The question addressed here was at which strain along [11-20] under uniaxial stress the volume per atom of HfTiTe4 (P-3m1) would equal 26.68 Å³ to within 0.01 Å³. It was answered with PBE+D3(BJ) calculations in the unnamed code. The grid of settings comprised -1.5, -1, -0.5 and 0 % only.

A first calculation was made at 0 % and gave 26.84 Å³. The result was too high. It is known that stretching a crystal usually gives it more volume. The search therefore moved to -0.5 %, and this run gave 26.76 Å³.

According to a linear estimate based on the last two runs, the target lay at about -1.00 %. The next run was therefore made at -1 %, giving 26.68 Å³. The target was met at -1 %, where the calculation gave 26.68 Å³.